### Setting the volume per atom of SrMg2As2 (P-3m1) by strain along [0001] under uniaxial stress

For SrMg2As2 (P-3m1), the strain along [0001] under uniaxial stress is sought that brings the volume per atom to 24.61 Å³, within 0.04 Å³, using PBEsol calculations in VASP. No setting other than 0, +1.5, +3 and +4.5 % can be run.

The search starts at +1.5 %, which gives 24.84 Å³. The current value is too high, and stretching a crystal usually gives it more volume. This points to 0 % as the next setting. It gives 24.61 Å³. The result lies close enough to 24.61 Å³, within the tolerance, and the search is complete.